## Crystals of space group P-6m2: selection by formation energy

Among 12 crystals of space group P-6m2, one is sought whose formation energy lies within 0.0500 eV/atom of -1.1952 eV/atom. The formation energy is obtained candidate by candidate from AM05 calculations in Quantum ESPRESSO.

For all candidates the mean atomic mass is available in advance:

| candidate | mean atomic mass (u) |
|---|---|
| Al2Ni7Pb2 | 80 |
| Au2SnBi | 180 |
| Y2ScAlO6 | 35 |
| NbVN2 | 43 |
| TaNb3N4 | 64 |
| Nb3MoN4 | 54 |
| BaLiBi | 118 |
| BaLiAs | 73 |
| BaLiSb | 89 |
| BaLiP | 58 |
| TiAl2Ag | 52 |
| TaNbN2 | 75 |

Within crystals of space group P-6m2, earlier work shows that a higher formation energy is mostly found together with a higher mean atomic mass, and candidates are chosen accordingly.

Starting with Nb3MoN4, one obtains -0.9840 eV/atom.

The value lies above the target, so NbVN2, whose mean atomic mass of 43 u is lower, is calculated next, giving -1.2163 eV/atom.

As the value meets the target of -1.1952 eV/atom within the tolerance, the search ends with this crystal.